At what biaxial strain in the (110) plane does MgZnO2 (P4/mmm) reach a basal-plane lattice thermal conductivity at 300 K of 17.69 W/(m K), to within 0.30 W/(m K)? Calculations with PBEsol in VASP 6.6.1 answer this. The set of possible runs is fixed: 0, +0.8, +1.6 and +2.4 %.

We start at +1.6 %, which gives 14.09 W/(m K).
That is too low, and a single run does not show which way to go, so a second run is made at +2.4 %. It gives 11.91 W/(m K).
Drawing a straight line through the last two results puts the target at roughly +0.28 %. We therefore run at 0 %, the closest setting available, and get 17.85 W/(m K).
That is close enough to the target of 17.69 W/(m K), and the search stops after three runs.